## Searching among crystals of space group P-42m for a given formation energy

Calculations with r2SCAN in VASP 6.6.1 are used to find which of 9 crystals of space group P-42m has a formation energy of −0.5438 eV/atom, within 0.0100 eV/atom. They are made for one candidate at a time. The following table gives, for each candidate, the mean nearest-neighbour distance obtained in earlier calculations.

```
candidate   mean nearest-neighbour distance (Å)
In4SbAsP2                                  2.62
AlGaIn2As4                                 2.51
Al2GaInSb4                                 2.70
ScAl2GaN4                                  1.94
Zn3Sn3As4                                  2.66
Al4SbAsP2                                  2.44
Mg5CdAs4                                   2.66
Al4SbAs2P                                  2.45
Ga4SbAsP2                                  2.43
```

In earlier results for crystals of space group P-42m, the crystals whose mean nearest-neighbour distance is larger mostly have a formation energy that is higher. This trend guides the choice.

1. First we calculate In4SbAsP2, which gives −0.3050 eV/atom.
2. Too high. Following the rule of thumb, we choose AlGaIn2As4, whose mean nearest-neighbour distance of 2.51 Å is smaller, and find −0.4487 eV/atom.
3. The two latest results, taken on a straight line, point to a mean nearest-neighbour distance of roughly 2.44 Å. We choose Al4SbAsP2, whose mean nearest-neighbour distance of 2.44 Å is the nearest remaining, and obtain −0.5377 eV/atom.

Since the result is within the tolerance, the search has found its crystal.